Which of these 9 crystals of space group Immm that contain nitrogen comes to a shear modulus of 178 GPa, within 3 GPa? Each is calculated in turn with PET-OMAD-S using UPET 0.3.1. Known from earlier work, the formation energy of each candidate is shown below.

| candidate | formation energy (eV/atom) |
|---|---|
| ScTi2N3 | -2.0141 |
| Zr2TiN3 | -1.9213 |
| TaNb2CN2 | -1.0325 |
| Nb5C2N3 | -0.9870 |
| Sc2HfN3 | -2.1316 |
| Ti3C2N | -1.3241 |
| YGa2N3 | -0.6577 |
| Ti3CN2 | -1.6674 |
| Y2InN3 | -1.1914 |

Within crystals of space group Immm that contain nitrogen, earlier results link a higher formation energy to a lower shear modulus in most cases. This points the search to the next candidate. We begin with YGa2N3. Its shear modulus comes out as 81 GPa. The result is below the target. We turn to ScTi2N3, whose formation energy is lower at -2.0141 eV/atom, and obtain 173 GPa. Based on a straight line through the last two values, the target lies at a formation energy of approximately -2.0878 eV/atom. The closest candidate not yet calculated is Sc2HfN3, at -2.1316 eV/atom, and its result is 176 GPa. The search stops here, since this crystal meets the requirement. It took three runs.